Finding the right strain along [111] under uniaxial stress for a chosen volume per atom in AlP (zinc blende)

We want the strain along [111] under uniaxial stress at which AlP (zinc blende) has a volume per atom of 20.682 Å³, to within 0.020 Å³, and we find it with PET-OMAD-S calculations in UPET. Runs are possible at -1, 0, +1 and +2 %, and at no other settings.

To begin with, a run at 0 % gives 20.465 Å³. Physics gives a clear hint here, since stretching a crystal usually gives it more volume. As the value so far is too low, the next step is +1 %, which yields 20.579 Å³.

On a straight line through the last two points, the target sits at about +1.9 %. The closest setting available is +2 %, with a result of 20.695 Å³. That is close enough, and the search ends.